Selection of crystals that contain zinc by maximum zone-centre phonon frequency without LO shift

This search looked among 16 crystals that contain zinc for one with a maximum zone-centre phonon frequency without LO shift of 182.55 cm⁻¹, within 20.00 cm⁻¹. Candidates were calculated one after another using PBE+D3(BJ) in Quantum ESPRESSO.

For each candidate, the mean nearest-neighbour distance from earlier calculations is given here.

```
candidate,mean nearest-neighbour distance (Å)
Zn2PCl (P3m1),2.34
ZnTe (wurtzite),2.63
ZnCdCl4 (P2/m),2.51
ZnSiN2 (P-6m2),1.83
Mg2ZnCl6 (C2/m),2.48
CaZnCl4 (P2/m),2.52
MgZnCl4 (P2/m),2.48
ZnTe (zinc blende),2.64
ZnSiN2 (R3m),1.78
Zn2NCl (P3m1),2.05
ZnSnS2 (Cm),2.41
ZnO (zinc blende),1.99
ZnSe (zinc blende),2.45
ZnCd2Cl6 (P-3m1),2.60
ZnCdI2Br2 (Pmm2),2.61
ZnS (zinc blende),2.32
```

The choice of the next candidate was guided by earlier results for crystals that contain zinc: in these, a larger mean nearest-neighbour distance was mostly found together with a lower maximum zone-centre phonon frequency without LO shift.

The first candidate was ZnS, with a maximum zone-centre phonon frequency without LO shift of 278.78 cm⁻¹. Being too high, this pointed to a crystal with a larger mean nearest-neighbour distance. The choice was ZnSe, with 2.45 Å, and it gave 210.57 cm⁻¹. From the last two results, a straight line pointed to a mean nearest-neighbour distance of about 2.50 Å. The remaining crystal closest to this was ZnCdCl4, with 2.51 Å. Its result was 245.97 cm⁻¹. ZnCdCl4 did not follow the rule of thumb, and its result lay further from the target. The mean nearest-neighbour distance was thus not all that counted, and the search went on. Since the value was too high, ZnCd2Cl6 was calculated next, as its mean nearest-neighbour distance of 2.60 Å was larger. The result was 248.90 cm⁻¹. Contrary to the rule of thumb, ZnCd2Cl6 took the value further from the target. The mean nearest-neighbour distance alone did not decide the outcome, and the search went on. Since the value was too high, ZnTe (wurtzite) was calculated next, as its mean nearest-neighbour distance of 2.63 Å was larger. The result was 187.09 cm⁻¹. The search ended here, since this crystal was the one being looked for.